### Finding the pressure that gives ZrNb3Al2C2 (P3m1) a desired lattice parameter c

To find out which pressure gives ZrNb3Al2C2 (P3m1) a lattice parameter c of 13.903 Å, within 0.008 Å, we carry out a series of LDA calculations in SIESTA. Calculations are available only at the following settings: 0, 1.5, 3 and 6 GPa.

The first run, at 0 GPa, gives 13.939 Å. The value so far is too high. Since pressure usually shortens the lattice parameters, the next setting to try is 3 GPa, which gives 13.860 Å.

Following a straight line through the previous two results leads to about 1.4 GPa, so the next run is at 1.5 GPa. It gives 13.898 Å. With that, the target is met within the tolerance, and the search ends.